Finding the biaxial strain in the (0001) plane that gives Mn2CoNiGe2 (P-6m2) a chosen mean nearest-neighbour distance

At which biaxial strain in the (0001) plane does the mean nearest-neighbour distance of Mn2CoNiGe2 (P-6m2) come to 2.412 Å, within 0.001 Å? We determine this with PET-OMat-S in UPET. Calculations are possible at -1.5, -1, -0.5 and 0 % and at no intermediate or further settings.

The first run, at 0 %, gives 2.421 Å. So far the result is too high, and stretching a crystal usually moves its atoms apart. The search therefore continues with −1 % and obtains 2.412 Å. The result meets the target within the tolerance, and the search stops after two runs.